### Locating the biaxial strain in the (001) plane at which TaNb3O8 (Cmmm) attains a prescribed volume per atom

This section follows a search for the biaxial strain in the (001) plane that gives TaNb3O8 (Cmmm) a volume per atom of 11.71 Å³, within 0.02 Å³, the volume per atom being calculated with PBEsol in Quantum ESPRESSO. The calculations, however, can be carried out only at the settings -1, 0, +1 and +2 %, and the answer must therefore be sought among these values.

The search opens with a run at +1 %, which gives 11.78 Å³. It is known that stretching a crystal usually gives it more volume. With the current value too high, this fixes the side on which the search must continue, and the run with -1 % returned 11.58 Å³.

The last two runs, joined by a straight line, suggest that the target is reached at about +0.3 %. We therefore take 0 %, the nearest setting, and obtain 11.66 Å³. With 0 % and +1 % adjacent among the available settings and their results lying on opposite sides of 11.71 Å³, no setting remains that could satisfy the tolerance. The nearest result, 11.66 Å³, comes from 0 %. A linear estimate between the two suggests that the target would be met at about +0.4 %.

The table below summarises the full sequence of runs just described, from the first to the last.

| strain (%) | volume per atom (Å³) |
|---|---|
| 1 | 11.78 |
| -1 | 11.58 |
| 0 | 11.66 |